Finding the shear strain between [100] and [001] that gives Al4CuRu (P4/mmm) a chosen mean nearest-neighbour distance

We want to find the shear strain between [100] and [001] at which Al4CuRu (P4/mmm) has a mean nearest-neighbour distance of 2.48 Å, give or take 0.01 Å. To get there we run PET-OMAD-S calculations in UPET. The list of possible settings is short: 0, +2.25, +4.5 and +6.75 %. Nothing outside that list can be run.

First we try 0 %. The result is 2.51 Å.

Since the first run sat at one end of the range and its value was already too high, there is only one direction left to go. So we move to +2.25 %, which gives 2.50 Å.

A straight line through the two most recent points crosses the target at about +6.8 %. Running at the nearest setting, +6.75 %, gives 2.46 Å.

From the last two runs, a linear estimate says about +4.5 %. We go to +4.5 %, as close as we can get, and the result is 2.48 Å.

That is within the tolerance, and the search stops after four runs.

The table below lists every run from this section, in the order we ran them.

```
strain (%)	mean nearest-neighbour distance (Å)
0	2.51
2.25	2.50
6.75	2.46
4.5	2.48
```